Target: a band gap of 4.353 eV for Cs2ZrZn3F12 (R-3m), within 0.004 eV, set by biaxial strain in the (0001) plane. Runs use r2SCAN in VASP 6.6.1. The choice of setting is restricted to 0, +1.2, +2.4 and +3.6 %.

A first run at 0 % yields 4.320 eV. The first run used an extreme setting and gave a value that is too low, which leaves settings on one side only. The next is +2.4 %, giving 4.379 eV. A linear estimate from the last two runs puts the target near +1.3 %. The closest setting available is +1.2 %, which gives 4.351 eV. This meets the target within the tolerance, and no further runs are needed.